The question is at which pressure the lattice parameter a of VPtS4 (P2/m) comes to 5.082 Å, within 0.007 Å. It is settled by PBE+D3(BJ) calculations run in the unnamed code. We can run at 0, 0.5, 1 and 2 GPa, nothing in between.

A first calculation at 1 GPa yields 5.043 Å.
Next run: 0 GPa, chosen because the value is too low and pressure usually shortens the lattice parameters. It gives 5.117 Å.
Drawing a straight line through the last two results puts the target near 0.47 GPa. Next run at 0.5 GPa, the nearest available, gives 5.078 Å.
This is within the tolerance, so the search ends.